The question was which of 10 crystals that contain caesium had a mean nearest-neighbour distance of 3.063 Å, within 0.040 Å. We calculated the mean nearest-neighbour distance one candidate at a time, with SevenNet-l3i5+D3(BJ) in SevenNet. The mean atomic mass did not need calculating. It was known for all candidates, as follows.

| candidate | mean atomic mass (u) |
|---|---|
| Cs2CdSe2O6 (R-3m) | 57 |
| Cs2SnI4Br2 (I4/mmm) | 117 |
| Cs2SnI4Cl2 (I4/mmm) | 107 |
| CsRbF2 (P4/mmm) | 64 |
| Cs2PtI6 (Fm-3m) | 136 |
| CsNaTa2O6 (P4/mmm) | 61 |
| Cs2NbCuSe4 (Fddd) | 92 |
| CsKSI3Br3 (R3m) | 92 |
| CsCdCl3 (cubic perovskite) | 70 |
| Cs2S3 (Cmc2_1) | 72 |

The choice followed earlier results for crystals that contain caesium. In these, the mean nearest-neighbour distance was mostly larger where the mean atomic mass was higher.

We started with Cs2NbCuSe4. It gave 2.738 Å.

Below the target. A crystal with a higher mean atomic mass was needed. We took Cs2SnI4Br2 (117 u), which gave 3.064 Å.

That was within the tolerance, so this crystal was the one sought. No more crystals were tried.